### Selection of a crystal by change in volume per atom from bismuth-doped crystals that contain selenium

The target was a change in volume per atom of 2.4 %, within 0.1 %, among 11 bismuth-doped crystals that contain selenium. Each candidate was calculated separately with PBE in the unnamed code. The following table gives the distance to the site's neighbours of the candidates, as found in earlier calculations.

```
candidate       crystal structure                      defect  mean distance to neighbours (Å)
CdHgTeSe                      R3m  Bi-doped, cell of 28 atoms                           2.8626
Pb5Se3S2                     C2/m  Bi-doped, cell of 30 atoms                           2.9523
AlGaCu2Se4                    I-4  Bi-doped, cell of 32 atoms                           2.6608
K2CdSiSe4                     I-4  Bi-doped, cell of 32 atoms                           2.9392
HfPtSe2S2                    Imm2  Bi-doped, cell of 24 atoms                           2.8119
KSbSe2                       P2/c  Bi-doped, cell of 32 atoms                           2.9474
Cu2GeSe3                     Imm2  Bi-doped, cell of 30 atoms                           2.8146
SnPb3TeSe3                     Cm  Bi-doped, cell of 32 atoms                           3.1797
Zn3SeS2                      P3m1  Bi-doped, cell of 48 atoms                           2.6312
Zn3Cd8HgSe10S2                 P1  Bi-doped, cell of 24 atoms                           2.7827
SnPb3Te3Se                 P4/mmm  Bi-doped, cell of 32 atoms                           3.1687
```

For bismuth-doped crystals that contain selenium, earlier results showed that the change in volume per atom was mostly smaller where the distance to the site's neighbours was larger. The search made use of this.

The first candidate, Bi-doped HfPtSe2S2, gave a change in volume per atom of 3.9 %.

Since the value was above the target, the search moved to a larger distance to the site's neighbours with Bi-doped Pb5Se3S2, at 2.9523 Å, which gave -0.1 %.

A straight line through the last two results put the target at a distance to the site's neighbours of about 2.8645 Å. Of the remaining candidates, Bi-doped CdHgTeSe (2.8626 Å) came nearest and gave 1.6 %.

Following a straight line through the two latest results, the target lay at a distance to the site's neighbours of about 2.8204 Å. Bi-doped Cu2GeSe3, at 2.8146 Å, was the nearest of those left and gave 2.4 %.

This crystal was the one sought, and no further candidates were examined.